# Finding the biaxial strain in the (100) plane that gives Sc3AlInN5 (Cm) a chosen volume per atom

SevenNet-l3i5+D3(BJ) calculations in SevenNet 0.13.0 are used to find the biaxial strain in the (100) plane at which the volume per atom of Sc3AlInN5 (Cm) equals 11.155 Å³ to within 0.030 Å³. Runs are available at 0, +1.2, +2.4 and +3.6 % and at no other settings.

Starting at 0 %, we get a result of 10.987 Å³. The value obtained so far is too low. Since stretching a crystal usually gives it more volume, the next run uses +2.4 %, which gives 11.343 Å³.

A straight line through the last two runs reaches the target at about +1.1 %. The nearest available setting is +1.2 %, which gives 11.163 Å³. That meets the target: at +1.2 % the result is 11.163 Å³, found after three runs.